Fe2CoNi (P4/mmm): tuning the mean nearest-neighbour distance through the pressure

We seek the pressure at which Fe2CoNi (P4/mmm) has a mean nearest-neighbour distance of 2.408 Å. A deviation of 0.001 Å is accepted. The mean nearest-neighbour distance is calculated with PBEsol, using VASP. Only the settings 0, 2.5, 5 and 7.5 GPa can be computed. Values between them are not available.

A first calculation at 0 GPa yields 2.426 Å. The current value is too high. We recall that pressure usually brings the atoms closer together. This points to 5 GPa as the next setting, and the calculation gives 2.408 Å. The result is close enough to 2.408 Å. The search is complete after two runs.